The task is to identify, from 10 crystals of space group I4/mcm, a crystal whose band gap equals 1.3 eV within 0.1 eV. I proceed candidate by candidate, calculating the band gap with LDA in CP2K 2026.2. The following table summarises the formation energy of each candidate, taken from calculations carried out earlier.

| candidate | formation energy (eV/atom) |
|---|---|
| Na3SeO4F | −1.707 |
| YAlO3 | −3.691 |
| La5Si3 | −0.602 |
| InTe | −0.269 |
| AlBiO3 | −2.268 |
| Al2Cu | −0.188 |
| LaAlO3 | −3.661 |
| NaInSe2 | −0.784 |
| ScAlO3 | −3.488 |
| CsInSe2 | −0.921 |

Earlier results for crystals of space group I4/mcm show that those with a higher formation energy mostly have a smaller band gap. I use this to guide the choice of the next candidate.

The search starts with ScAlO3. Its band gap is 2.7 eV. Too high. The next choice is therefore AlBiO3, with a higher formation energy of −2.268 eV/atom. Its result is 1.3 eV. This crystal is the one sought, and two runs were enough to find it.